Calculations with optB88-vdW in CP2K 2026.2 search 9 crystals of space group Cm for a minimum direct gap of 0.594 eV, within 0.080 eV. One candidate is calculated at a time. All structures were first relaxed with PBEsol. The values were then calculated on these structures.

The mean atomic mass is already available for each candidate. It is shown in the table.

```
candidate       mean atomic mass (u)
ScAlN2                         24.99
Cd10Se9S                       93.34
Si4SnC5                        29.11
Al7GaSb4As4                    65.33
InAlN2                         42.45
Sc3Al2BN6                      23.64
MgZn3O4                        35.56
Al5In3Sb4As2P2                 73.64
Al2In3BN6                      41.11
```

Among crystals of space group Cm, a higher mean atomic mass mostly goes with a smaller minimum direct gap, according to earlier results. The search made use of this. The first candidate is Al5In3Sb4As2P2. Its minimum direct gap is 0.501 eV. The result is too low. The next crystal, Al7GaSb4As4, has a lower mean atomic mass of 65.33 u. It yields 0.531 eV. This crystal is the one sought. The search needed two runs in total.